**Searching crystals of four elements for a given density of states near the Fermi level**

We have 11 crystals of four elements, and we want the one whose density of states near the Fermi level comes to 0.490 states/eV per atom, give or take 0.010 states/eV per atom. Each candidate gets its own LDA+SOC calculation in VASP 6.6.1. These calculations use structures that were relaxed with a different method, r2SCAN. We don't have to calculate the mean atomic mass. It is already known for all candidates:

```
candidate	mean atomic mass (u)
HfMo2SiC4 (P3m1)	55.81
TaMo2SiC4 (P3m1)	56.12
TaNb4CN4 (P3m1)	62.06
TiMo2SiC4 (P3m1)	39.49
VWSiC (Pmm2)	68.72
WMoSiC (Pmm2)	79.97
NbWSiC (Pmm2)	79.21
VMo2SiC4 (P3m1)	39.87
Nb4MoCN4 (P3m1)	53.56
Ni2PdPtSi4 (Pm)	66.40
HgSn2Pb2Te5 (P4mm)	149.04
```

We can use a trend from earlier results: among crystals of four elements, the mean atomic mass and the density of states near the Fermi level mostly rise together. So when the density of states near the Fermi level should be higher, we pick a candidate whose mean atomic mass is higher.

1. The first candidate is TaNb4CN4, which gives 0.316 states/eV per atom.
2. As the result falls short of the target, WMoSiC, with a higher mean atomic mass of 79.97 u, is calculated next and gives 0.486 states/eV per atom.

That settles it: this is the crystal we were looking for, found after two runs.